### Screening bismuth-doped crystals for a chosen change in volume per atom

I searched 14 bismuth-doped crystals for one with a change in volume per atom of 2.053 %, allowing 0.200 % either way. The change in volume per atom of each candidate came from a separate MACE-MPA-0 calculation in MACE.

Here is the distance to the site's neighbours of each candidate, taken from earlier calculations:

| candidate | crystal structure | defect | mean distance to neighbours (Å) |
|---|---|---|---|
| Zn2Sn3O8 | P6_3mc | Bi-doped, cell of 26 atoms | 2.4379 |
| ZnS | P6_3mc | Bi-doped, cell of 32 atoms | 2.6938 |
| HfNbO4 | P-4m2 | Bi-doped, cell of 24 atoms | 2.4329 |
| TiMn2SnO6 | R3 | Bi-doped, cell of 40 atoms | 2.3296 |
| Ca2Au2Pb | P4/mbm | Bi-doped, cell of 30 atoms | 3.5456 |
| Mg4Te2SeS | Pm | Bi-doped, cell of 32 atoms | 2.8167 |
| HgS | P3_221 | Bi-doped, cell of 24 atoms | 2.7460 |
| CdAs2 | I4_122 | Bi-doped, cell of 24 atoms | 2.8878 |
| HfTiBN | R3m | Bi-doped, cell of 28 atoms | 2.4818 |
| AlB2Sb2As | P3m1 | Bi-doped, cell of 24 atoms | 2.3887 |
| CuSn2Sb3 | Cc | Bi-doped, cell of 36 atoms | 3.0266 |
| Al2O3 | R-3c | Bi-doped, cell of 70 atoms | 2.2732 |
| SnGeSiC | R3m | Bi-doped, cell of 28 atoms | 2.4503 |
| ZnHg2Te3 | Cm | Bi-doped, cell of 24 atoms | 2.8257 |

The choice is guided by earlier results for bismuth-doped crystals: in those, a larger distance to the site's neighbours mostly came with a smaller change in volume per atom.

The search begins with Bi-doped Al2O3. Its change in volume per atom is 2.979 %.

The result is above the target. I therefore moved to a crystal with a larger distance to the site's neighbours, namely Bi-doped AlB2Sb2As (2.3887 Å), which gives 0.630 %.

From a linear estimate based on the last two results, a distance to the site's neighbours of about 2.3187 Å is needed. Among the remaining crystals Bi-doped TiMn2SnO6, at 2.3296 Å, is nearest to that. It gives 2.588 %.

So the search ends here with no hit. It is worth seeing how that conclusion is reached. The results and the guiding rule together say the wanted crystal should have a distance to the site's neighbours between 2.3296 Å and 2.3887 Å, and when I checked the candidates we had not run yet, none of them fell between those values. The closest result was Bi-doped TiMn2SnO6's, at 2.588 %.